Finding the biaxial strain in its plane at which Ge2Sn2Se5S3 (single layer) reaches a wanted minimum direct gap

We look for the biaxial strain in its plane at which Ge2Sn2Se5S3 (single layer) has a minimum direct gap of 1.021 eV (to within 0.020 eV), using GLLB-SC in GPAW 26.7.0. The crystal structures were relaxed beforehand with PBEsol. Runs can be performed at -2.4, -1.2, 0, +1.2 and +2.4 %, but not at any intermediate setting.

The first calculation, at 0 %, yields 0.955 eV. Too low so far. To see which way to move, we add a run at +1.2 %, giving 1.071 eV. We close the search with +1.2 % as the best setting, at 1.071 eV, though it is outside the tolerance. The target of 1.021 eV lies between the results for the neighbours 0 % and +1.2 %, and a straight line between them meets it at about +0.7 %.